## Search among crystals that contain nickel for a target maximum atomic spin moment

Target: a maximum atomic spin moment of 1.5 μB, within 0.1 μB. Candidates: 8 crystals that contain nickel. Each is calculated in turn with TPSS in Quantum ESPRESSO 7.5. Relaxation of the structures was done earlier, with PBEsol.

Earlier calculations give the density of states near the Fermi level of each candidate:

| candidate | structure | DOS within 0.2 eV of the Fermi level (states/eV per atom) |
|---|---|---|
| Ni2Pt | P-3m1 | 1.45 |
| Fe5Ni2Pt3 | P4/mmm | 0.65 |
| NiO | zinc blende | 0.76 |
| Ni2Pd | P-3m1 | 1.53 |
| CoNiCuPt | Pmmm | 0.90 |
| FeCoNiPt | Pmmm | 0.57 |
| FeNiB | Ima2 | 0.64 |
| Fe3NiB2 | Fmm2 | 0.52 |

For crystals that contain nickel, earlier results indicate that the maximum atomic spin moment is mostly smaller where the density of states near the Fermi level is higher. The search uses this to decide which candidate to try. First candidate: FeCoNiPt, with 3.0 μB. Above the target. A higher density of states near the Fermi level is needed, so Ni2Pt comes next, with 1.45 states/eV per atom. Its result is 0.8 μB. That is too low. So the next candidate has a lower density of states near the Fermi level: NiO, with 0.76 states/eV per atom. It gives 1.5 μB. This is the crystal searched for. The search ends.